The candidates are 8 crystals that contain bismuth. The goal is a band gap of 0.27 eV, within 0.05 eV. We calculate the band gap of one candidate after another, with PBEsol in VASP. Earlier calculations give the formation energy of each candidate. The table lists them.

```
candidate	structure	formation energy (eV/atom)
Bi4PIO4	C2/m	-0.92
NbBiO4	P2/c	-2.23
VPb2BiO6	Pmm2	-1.59
Y2Ni2BiSb	R3m	-0.84
GaInBiP	Pmm2	-0.02
ScBiO3	P3m1	-2.29
AgBiO3	R-3	-0.64
BiSbTe2Se	Imm2	-0.05
```

We choose by formation energy. For crystals that contain bismuth, a higher formation energy has mostly gone with a smaller band gap.

1. Start with GaInBiP. The result is 0.00 eV.
2. The result is below the target. We pick a crystal with a lower formation energy. This is AgBiO3, at -0.64 eV/atom. It gives 0.00 eV.
3. Too low. Next is Y2Ni2BiSb, whose formation energy is lower (-0.84 eV/atom). The result is 0.24 eV.

So this is the crystal we wanted. It meets 0.27 eV.